The question is at which pressure the lattice parameter c of GaPO4 (P3_121) reaches 10.69 Å, within 0.02 Å. Calculations with LDA in Quantum ESPRESSO answer it. Runs are available only at 0, 4, 8 and 16 GPa.

The first run, at 0 GPa, gives 10.95 Å. So far the result is too high. Because pressure usually shortens the lattice parameters, the search moved to 8 GPa. That run gave 10.70 Å. This value lies close enough to the target of 10.69 Å. The search is complete.